For In6Se5S (Cm), the share of Se replaced by Te is to be found at which the effective electron mass equals 0.154 mₑ within 0.005 mₑ. To this end, a series of calculations is performed in VASP 6.6.1 with PBE+D3(BJ). Runs were possible at 0, 60, 80 and 100 % only, and the discussion below is confined to these settings.

The search begins at 80 %, where the result is 0.125 mₑ. Because the value is too low and one run does not show which way to move, a second setting, 0 %, is tried. The result there is 0.202 mₑ. Drawing a straight line through the two most recent results, the target would be met at approximately 50 %. The calculation is therefore made at 60 %, the nearest available setting, and gives 0.157 mₑ. With this result, the target of 0.154 mₑ is met within the tolerance, and the search concludes after three runs.

The entries below correspond to the runs just described and are given in the order of execution.

| share replaced (%) | electron mass (mₑ) |
|---|---|
| 80 | 0.125 |
| 0 | 0.202 |
| 60 | 0.157 |